## Selecting from crystals that contain ruthenium by formation energy

Which of 14 crystals that contain ruthenium has a formation energy of -0.5279 eV/atom, within 0.0200 eV/atom? We calculate the formation energy with LDA in VASP, one candidate at a time. For every candidate the mean atomic mass is already known. The table gives it.

<table>
<tr><th>candidate</th><th>mean atomic mass (u)</th></tr>
<tr><td>AlNi2Ru (Heusler)</td><td>61.36</td></tr>
<tr><td>HfRu2MoN2 (P4mm)</td><td>84.10</td></tr>
<tr><td>NbCoRuMo (Pmmm)</td><td>87.21</td></tr>
<tr><td>Co3RuSi3Ge (R3)</td><td>54.34</td></tr>
<tr><td>TaCuRu2 (Heusler)</td><td>111.66</td></tr>
<tr><td>RuMoSi3Ge (P4mm)</td><td>58.98</td></tr>
<tr><td>FeCoRuSi (F-43m)</td><td>60.98</td></tr>
<tr><td>TiPdRuSi6 (P3m1)</td><td>47.10</td></tr>
<tr><td>ZrRu2MoN2 (P4mm)</td><td>69.55</td></tr>
<tr><td>Ta2CuRu (Cmmm)</td><td>131.63</td></tr>
<tr><td>La2TiRuO6 (P4/mmm)</td><td>52.28</td></tr>
<tr><td>Ga2NiRu (P4/mmm)</td><td>74.80</td></tr>
<tr><td>Ni3RuSi3Ge (R3)</td><td>54.25</td></tr>
<tr><td>Al3Cu3Ru2 (P-6m2)</td><td>59.22</td></tr>
</table>

Earlier results for crystals that contain ruthenium show that those with a higher mean atomic mass mostly have a higher formation energy. This guides the choice of candidates.

1. The first candidate is La2TiRuO6, and its formation energy comes out as -3.0755 eV/atom.
2. Too low a value calls for a higher mean atomic mass. With 111.66 u, TaCuRu2 fits, and its calculation yields -0.0687 eV/atom.
3. The value lies above the target. We therefore choose NbCoRuMo, with a lower mean atomic mass of 87.21 u, and obtain -0.0209 eV/atom.
4. The rule of thumb fails for NbCoRuMo, whose result lies further from the target. The mean atomic mass therefore does not determine everything, and we carry on. We are above the target and move to ZrRu2MoN2, whose mean atomic mass of 69.55 u is lower. This gives -0.0313 eV/atom.
5. We are above the target and move to Ni3RuSi3Ge, whose mean atomic mass of 54.25 u is lower. This gives -0.5164 eV/atom.

The result meets the target of -0.5279 eV/atom, so this crystal is the one sought.